Among 10 point defects in crystals that contain titanium, a crystal with a substitution energy of −2.0 eV, within 0.2 eV, was sought. The substitution energy was calculated for one candidate at a time with MACE-MPA-0 in MACE 0.3.16. The candidates and their changes in volume per atom, as obtained in earlier calculations, are as follows.

```
candidate  crystal structure                      defect  change in volume (%)
Ti7TaSi8                Pmmm  Mg-doped, cell of 32 atoms                 −0.37
Ba2TiNbO6             P4/mmm   N-doped, cell of 40 atoms                  1.29
Mg2TiO4                 Imma   P-doped, cell of 28 atoms                  4.85
LaTi2BiO6                R32  Cl-doped, cell of 30 atoms                  4.22
HfTiC2                  R-3m   N-doped, cell of 28 atoms                 −0.54
TiZn2O4               P4_322  Sb-doped, cell of 28 atoms                  2.46
Ti2WMoSi4               Pmm2  Hf-doped, cell of 32 atoms                  2.41
TiAl4Mo                 C2/m   W-doped, cell of 24 atoms                 −0.43
TiCrAlC               P6_3mc  Zr-doped, cell of 32 atoms                  1.60
TiO2                    Pbca  Sb-doped, cell of 48 atoms                  1.14
```

The choice of candidates relied on earlier results for point defects in crystals that contain titanium, in which the substitution energy is mostly higher where the change in volume per atom is larger. First, N-doped Ba2TiNbO6 was calculated. The result is 3.2 eV. This is above the target, so a crystal with a smaller change in volume per atom was chosen next: N-doped HfTiC2, whose change in volume per atom is −0.54 %. It gives −2.0 eV. This crystal meets the criterion, and the search stops here.